Using GPAW with r2SCAN, we look for the share of Pt replaced by Ni at which the density of states near the Fermi level of PtAs2 (Pa-3) comes to 0.223 states/eV per atom, to within 0.005 states/eV per atom. Sampling is restricted to 25, 50, 75 and 100 %, with nothing in between.

First run: 50 %, giving 0.165 states/eV per atom. One point cannot show which way raises the value, so a second run is made at 25 %: 0.118 states/eV per atom.

A straight line through the last two runs reaches the target at about 81 %. The nearest available setting, 75 %, gives 0.203 states/eV per atom. Right direction, but short of the target. Going on to 100 % gives 0.223 states/eV per atom. The target of 0.223 states/eV per atom is met within the tolerance, and the search is complete after four runs.

All runs described above are listed below in the order in which they were made.

<table>
<tr><th>share replaced (%)</th><th>DOS within 0.4 eV of the Fermi level (states/eV per atom)</th></tr>
<tr><td>50</td><td>0.165</td></tr>
<tr><td>25</td><td>0.118</td></tr>
<tr><td>75</td><td>0.203</td></tr>
<tr><td>100</td><td>0.223</td></tr>
</table>